We want the strain along [001] under uniaxial stress at which Ga2O3 (C2/m) has a volume per atom of 10.559 Å³, give or take 0.008 Å³, and find it with PBEsol in VASP. We can run calculations at -2.4, -1.2, 0, +1.2 and +2.4 % and at no other settings.

At 0 %, the first value obtained is 10.579 Å³.

The value so far is too high. Since stretching a crystal usually gives it more volume, the next run moves to -1.2 %, which gives 10.537 Å³.

Since -1.2 % and 0 % are next to each other among the settings and the target of 10.559 Å³ lies between their results, there is nothing further to try. Neither is within the tolerance. The nearer result is 10.579 Å³, for 0 %, and a straight line between the two reaches the target at about -0.6 %.